Calculations with rev-vdW-DF2 in VASP 6.6.1 were used to find, among 11 crystals that contain selenium, one whose mean nearest-neighbour distance is 2.85 Å, within 0.02 Å. One candidate was calculated at a time. Known values of the mean atomic mass for all candidates are listed below.

```
candidate    structure  mean atomic mass (u)
Sr2Bi2Se5        P-3m1                 109.8
BiSbTe2Se           Pm                 133.0
Sn4Te2Se3S3         Pm                  88.6
Fe6Se5S             Pm                  63.5
Sn2TeSe3          P3m1                 100.3
WMo3Te6Se2        P3m1                 116.3
Bi2TeSeS          C2/m                 131.3
Ti2Te3Se          P3m1                  92.9
Sn4Te4SeS3        P3m1                  96.7
GeSeS             P3m1                  61.2
NbMoTe2Se2        P3m1                 100.3
```

For crystals that contain selenium, a higher mean atomic mass has been found in earlier results to go mostly with a larger mean nearest-neighbour distance. The choice was guided by this.

The first calculation was done for GeSeS and gave a mean nearest-neighbour distance of 2.49 Å. Too low, so the search moved to a higher mean atomic mass, choosing Sn2TeSe3 at 100.3 u. It gave 2.84 Å. This lies within the tolerance, and the search was stopped after two runs, with this crystal as the result.